# Finding the biaxial strain in the (0001) plane that gives CdSiN2 (R3m) its desired in-plane stress

The aim here is to find the biaxial strain in the (0001) plane at which CdSiN2 (R3m) attains an in-plane stress of 2.889 GPa, to within 0.300 GPa. The answer comes from calculations with LDA, run in Quantum ESPRESSO. Within this study, a crystal can be computed at -1, -0.5, +0.5 and +1 % only.

An initial run is made at -1 %, and it gives -3.063 GPa. It is well established that more stretching needs more tensile stress. As the current result was too low, the setting +0.5 % was the sensible next choice, and it returned 1.405 GPa. A linear estimate from the two most recent results points to roughly +1.00 %. The closest setting that can be used is +1 %, and it yields 2.776 GPa. That is close enough to the target of 2.889 GPa, so the search stops after three runs.